The aim is to find the share of Cr replaced by Fe at which Cr (bcc) has a volume per atom of 11.96 Å³, within 0.01 Å³. The volume per atom is calculated with MEAM in LAMMPS. The available settings are restricted to 0, 25, 50, 75 and 100 %.

Starting point: 25 %, with a result of 11.90 Å³. The result falls short of the target, and one run gives no direction. The second run, at 75 %, yields 11.79 Å³. The value moved away from the target, so the setting is changed the other way, to 0 %. Result: 11.96 Å³. This is within the tolerance of the target, and the search stops after three runs.